# Selection of a crystal by substitution energy from germanium-doped crystals

The search concerns 12 germanium-doped crystals, of which one with a substitution energy of 1.493 eV (within 0.050 eV) is wanted. Each substitution energy is calculated separately with MACE-MPA-0 in MACE 0.3.16. The candidates are listed below together with their change in volume per atom, taken from earlier calculations.

| candidate | crystal structure | defect | change in volume (%) |
|---|---|---|---|
| Cu4SbAs | P4mm | Ge-doped, +2.25% biaxial strain in the (001) plane, cell of 24 atoms | −0.24 |
| AlP | wurtzite | Ge-doped, cell of 36 atoms | −0.16 |
| Ga3As2P | P3m1 | Ge-doped, +0.5% biaxial strain in the (0001) plane, cell of 24 atoms | 0.64 |
| ScInO3 | R32 | Ge-doped, cell of 40 atoms | −2.04 |
| Al4Sb3P | Pmm2 | Ge-doped, +2% biaxial strain in the (001) plane, cell of 32 atoms | 1.04 |
| K2BiSbO6 | R3 | Ge-doped, cell of 40 atoms | −1.72 |
| CaZn2P2 | P-3m1 | Ge-doped, cell of 30 atoms | 1.27 |
| MgAlInO4 | R3m | Ge-doped, cell of 28 atoms | 2.15 |
| GaIn2SbAs2 | P3m1 | Ge-doped, cell of 36 atoms | 0.74 |
| Ga3PN2 | P3m1 | Ge-doped, cell of 36 atoms | 0.50 |
| GaIn3As2P2 | P-4m2 | Ge-doped, cell of 32 atoms | 0.53 |
| PdRuSi4 | R-3m | Ge-doped, cell of 24 atoms | 0.47 |

Earlier results for germanium-doped crystals show that a larger change in volume per atom mostly goes with a higher substitution energy. This is used to guide the choice. A substitution energy of 1.177 eV is obtained for the first candidate, Ge-doped Al4Sb3P. As the value is too low, Ge-doped CaZn2P2 is calculated next, its change in volume per atom being larger at 1.27 %. The result is 1.491 eV. The target value of 1.493 eV is reached with this crystal, after two runs in total.